**Finding the pressure at which In2Au (antifluorite) reaches a given mean nearest-neighbour distance**

The problem is to find the pressure at which the mean nearest-neighbour distance of In2Au (antifluorite) reaches 2.7636 Å, within 0.0040 Å. Calculations with r2SCAN in the unnamed code are used to answer it. The search is restricted to the settings at which runs can be performed, namely 0, 2, 4 and 8 GPa.

The first run, at 0 GPa, gives 2.8433 Å. We know from physics that pressure usually brings the atoms closer together. With the present value too high, the appropriate next setting is 4 GPa, and the calculation there gives 2.7966 Å. A straight line through the last two runs reaches the target at about 6.8 GPa. The nearest available setting is 8 GPa, which gives 2.7610 Å. The result therefore meets the target within the tolerance. In total, three runs were needed.